Biaxial strain in the (0001) plane needed for the target density of Si4SnC5 (R3m)

The task is to find the biaxial strain in the (0001) plane giving Si4SnC5 (R3m) a density of 4.04 g/cm³, to within 0.02 g/cm³. Runs are done with MACE-MPA-0+D3(BJ) in MACE. Calculations can be run at 0, +1.5, +3 and +4.5 % and at no other settings.

Starting at 0 % gives 4.24 g/cm³. The value so far is too high. Since stretching a crystal usually lowers its density, the next run used +1.5 %, which gave 4.14 g/cm³. A straight line through the last two results meets the target at about +3.0 %, so we run at the nearest available setting, +3 %, and get 4.04 g/cm³. This is close enough to the target, and the search ends after three runs.